The aim was to find the biaxial strain in the (0001) plane for which TaCrSe2S2 (P3m1) has a volume per atom of 18.774 Å³, to a tolerance of 0.040 Å³. Calculations were carried out with rev-vdW-DF2 in VASP. Runs are available at -1.5, -0.75, 0, +0.75 and +1.5 % and at no other settings.

The first calculation, at -1.5 %, gave 18.555 Å³. It is known that stretching a crystal usually gives it more volume. With the current value too low, the search moved to -0.75 %, where the result was 18.782 Å³. The result is within the tolerance, and no further runs were needed. In total the search took two runs. An interpolation between the runs indicates that 18.774 Å³ itself would be obtained at roughly -0.776 %.